**Pressure as a means to set the volume per atom of In3Ag3Bi2 (Pm)**

The aim here is to find the pressure that gives In3Ag3Bi2 (Pm) a volume per atom of 22.093 Å³, within 0.100 Å³. All runs use PBEsol, in VASP 6.6.1. The calculations cover only the settings 0, 1.5, 3, 4.5 and 6 GPa.

The first run, at 0 GPa, gives 23.790 Å³.

So far the value is too high. It is known that pressure lowers the volume per atom. The search therefore moves to 1.5 GPa, which gives 23.067 Å³.

A straight line through the last two points crosses the target at about 3.5 GPa. The run at 3 GPa, the nearest setting, gives 22.566 Å³.

A linear estimate from the last two runs puts the target near 4.4 GPa. The closest available setting is 4.5 GPa, which gives 22.100 Å³.

With this, the target is reached. Four runs were needed in total.